Sought: the share of Sn replaced by Si at which the lattice parameter a of Ge11Sn5 (Pm) reaches 7.12 Å, within 0.01 Å. This is answered by calculations with GFN1-xTB in tblite. The available settings are limited to 0, 40, 60 and 80 %.

At 0 %, the first result is 7.28 Å. An extreme setting was used first and produced a result above the target. Only one side of the range is left to search. 60 % gave 7.12 Å. With this, the target of 7.12 Å is matched within the tolerance. The search ends here.